Search over biaxial strain in the (0001) plane for a specified density of WSe2 (P6_3/mmc)

This memo sets out a search for the biaxial strain in the (0001) plane giving WSe2 (P6_3/mmc) a density of 9.38 g/cm³ within 0.03 g/cm³, using r2SCAN+rVV10 calculations in VASP. The settings that can be calculated are -2, -1, 0, +1 and +2 %. Values in between cannot be run.

A first calculation at −2 % yields 9.44 g/cm³. Because stretching a crystal usually lowers its density, a value that is too high points towards −1 %. That setting is run next and yields 9.30 g/cm³. No setting meets the tolerance. The target of 9.38 g/cm³ lies between the results for −2 % and −1 %, which are neighbouring settings, but neither is close enough. The nearer is −2 %, at 9.44 g/cm³. A straight line between the two results reaches the target at about −1.6 %.